We wish to determine the pressure that brings the mean nearest-neighbour distance of Zr3GaMo3Sn (R3) to 2.5983 Å, to within 0.0030 Å. The calculations are made in VASP with PBEsol. Only the settings 0, 3, 6, 9 and 12 GPa are available for the calculations.

To begin with, we try 3 GPa, and the result is 2.6302 Å.

The value so far is too high. We know that pressure usually brings the atoms closer together, so the next setting to try is 9 GPa. It gives 2.6002 Å.

This is within the tolerance of the target, so the search ends here after two runs.